## Finding the share of S replaced by Se at which Mg2GaAgS4 (Pmn2_1) reaches a chosen mean nearest-neighbour distance

Suppose we need Mg2GaAgS4 (Pmn2_1) with a mean nearest-neighbour distance of 2.392 Å, within 0.004 Å. Which share of S replaced by Se achieves this? Calculations with PET-MAD-S 1.6 in UPET 0.3.1 will tell. Calculations are available only at the following settings: 0, 37.5, 50, 87.5 and 100 %.

A first calculation at 87.5 % returns 2.445 Å.

This is too high. With one point we cannot tell which way to go, so a second run is made at 100 %. It gives 2.482 Å.

The value moved away from the target. Going to the other side, to 37.5 %, yields 2.382 Å.

Since the target falls between the values at 37.5 % and 87.5 %, the next run is at 50 %, between the two. The result is 2.391 Å.

Since this result is within the tolerance of the target, no further run is needed.